# Solving for the strain along [010] under uniaxial stress at which Ta2O5 (Cmmm) reaches a target uniaxial stress

Task: find the strain along [010] under uniaxial stress that brings the uniaxial stress of Ta2O5 (Cmmm) to -4.049 GPa. The result may deviate by 0.400 GPa. We compute with SevenNet-0 in SevenNet. We can run the calculation at -1.5, -0.75, +0.75 and +1.5 %, and at no other setting.

First run: at +0.75 %, the value is 1.842 GPa. The value so far is too high. We know that more stretching needs more tensile stress. The next setting is therefore -1.5 %. It gives -3.957 GPa. This meets the target. The answer is -1.5 %, with -3.957 GPa. The search took two runs.